Let's find the biaxial strain in the (0001) plane at which the density of MnPbI4 (R-3m) hits 5.853 g/cm³, within 0.008 g/cm³. We use the unnamed code with PBE+D3(BJ) for each run. The list of possible settings is short: -0.5, 0, +0.5 and +1 %. Nothing outside that list can be run.

The first run is at 0 %, and it gives 5.830 g/cm³. Here the physics tells us where to go: stretching a crystal usually lowers its density. Our value is too low, so we step to -0.5 % and get 5.868 g/cm³. There is no setting left to try. Between -0.5 % and 0 %, which are neighbours, the result passes 5.853 g/cm³, but both runs fall outside the tolerance. We report -0.5 % as the closest, with 5.868 g/cm³, and note that a straight line between the two results gives about -0.30 %.